**Tuning the density of AlGa2BAs4 (P3m1) by strain along [1-100] under uniaxial stress**

For AlGa2BAs4 (P3m1), we look for the strain along [1-100] under uniaxial stress that gives a density of 4.856 g/cm³ within 0.006 g/cm³, using PBEsol calculations in the unnamed plane-wave code. Runs are possible only at -4.5, -3, -1.5 and 0 %, and the search therefore stays within this set.

We begin with a run at -3 %. It gives 4.938 g/cm³. So far the value is too high. We know that stretching a crystal usually lowers its density. The next run therefore uses -1.5 % and returns 4.896 g/cm³. A straight line through the two latest runs points to about -0.1 %. The closest available setting, 0 %, returns 4.857 g/cm³. The value falls within the tolerance. We stop the search.